Using PBEsol in VASP, we look for the biaxial strain in the (0001) plane at which the in-plane stress of Ti2Sn (P6_3/mmc) equals 2.931 GPa to within 0.300 GPa. For this question the available settings are -1, -0.5, +0.5 and +1 %. Intermediate values cannot be run.

A first run at +0.5 % yields 1.559 GPa.

The result so far is too low, and more stretching needs more tensile stress. On that basis the search continues with +1 %, which returns 3.034 GPa.

Since this is within the tolerance, we stop here.

For reference, interpolating between runs gives about +0.965 % as the setting for exactly 2.931 GPa.